Screening films that contain tin by electron affinity

Task: among 10 films that contain tin, find one with an electron affinity of 3.7 eV, within 0.1 eV. I compute one candidate at a time, using r2SCAN in VASP 6.6.1. Known mean nearest-neighbour distances of the candidates, from earlier calculations:

```
candidate        crystal structure    film  mean nearest-neighbour distance (Å)
CdSnAs2(110)                 I-42d   8.7 Å                                2.603
Cd2Sn3O8(110)                 C2/m  10.9 Å                                2.058
SnPbTeSe(11-20)                R3m   4.4 Å                                2.827
SnPb2Se3(11-20)              P-3m1   4.3 Å                                2.787
Cs2SnCl6(110)                Fm-3m  11.0 Å                                2.709
Si2SnN4(010)                P2_1/m   4.6 Å                                1.726
GeSnN2(010)                   Ima2  11.5 Å                                1.921
SnO2(110)                   rutile   6.8 Å                                2.009
Sn3Te2Se(11-20)              P-3m1   4.4 Å                                2.850
Cu2SnS3(010)                    Cc   5.8 Å                                2.283
```

Previous results for films that contain tin link mean nearest-neighbour distance and electron affinity. Those with a larger mean nearest-neighbour distance mostly have a smaller electron affinity, and I choose on that basis. I start with CdSnAs2(110). Its electron affinity comes out at 4.3 eV. The result is above the target, so the next pick has a larger mean nearest-neighbour distance. That is Sn3Te2Se(11-20), with 2.850 Å, and it gives 3.7 eV. This crystal meets the target. Done after two runs.